The task is to find, among 11 crystals that contain silicon, one whose effective hole mass is 2.242 mₑ to within 0.070 mₑ. Each candidate is calculated in turn with PBE in VASP.

The following table gives the minimum direct gap for each candidate, as obtained in earlier calculations.

| candidate | minimum direct gap (eV) |
|---|---|
| Si5Ge (Cmc2_1) | 0.532 |
| TiSi3O8 (P2/m) | 1.181 |
| Si5GeN8 (Pm) | 4.075 |
| ZrSiGe2O6 (Amm2) | 3.135 |
| Mg2SiO4 (Pnma) | 4.663 |
| Si7Sn (I-42m) | 0.638 |
| NbAlSi2O8 (I-4m2) | 3.456 |
| Si3Ge (Pmn2_1) | 0.452 |
| AlTlSiO4 (P6_3) | 4.314 |
| Si2SnC3 (Cm) | 1.332 |
| Si4Ge (C2/m) | 0.923 |

Earlier results for crystals that contain silicon suggest a trend: a larger minimum direct gap usually comes with a larger effective hole mass. The choice of candidates follows this trend.

The search starts at Si7Sn, and the effective hole mass we obtain is 0.199 mₑ.

We fell short, so next comes Mg2SiO4, whose minimum direct gap of 4.663 eV is larger. Its result is 2.210 mₑ.

So this crystal fits the target within the tolerance, and we stop here.